Tuning the maximum zone-centre phonon frequency without LO shift of TaPtS4 (single layer) by biaxial strain in its plane

At which biaxial strain in its plane does TaPtS4 (single layer) have a maximum zone-centre phonon frequency without LO shift of 319 cm⁻¹, to within 2 cm⁻¹? We address this with PBE calculations in the unnamed plane-wave code. Calculations could be carried out at 0, +1.5, +3 and +4.5 % and at no other settings.

Run one is at +1.5 %, with a result of 325 cm⁻¹. The result is above the target. With only one point, the direction is unknown. A run at +3 % gives 322 cm⁻¹.

Fitting a straight line to the last two runs points to about +4.5 %. We take +4.5 % as the nearest option. The result is 314 cm⁻¹. The search ends without a match. The target of 319 cm⁻¹ lies between the results for +3 % and +4.5 %. Neither result is within the tolerance. The best available setting is +3 %, which gives 322 cm⁻¹. Linear interpolation places the target near +3.6 %.